I looked for the share of Zr replaced by Ta at which the density of ZrC (rock salt) comes to 12.537 g/cm³, within 0.400 g/cm³, using PBEsol in GPAW 26.7.0. The available settings for runs are 0, 25, 50, 75 and 100 %, and no others.

The first setting is 100 %. The result is 14.597 g/cm³.

With the first run at the limit of the range giving a value that was too high, every remaining setting lies on one side of it. Next in line was 75 %, which gave 12.500 g/cm³. This meets the target of 12.537 g/cm³ within the tolerance, and the search stops after two runs.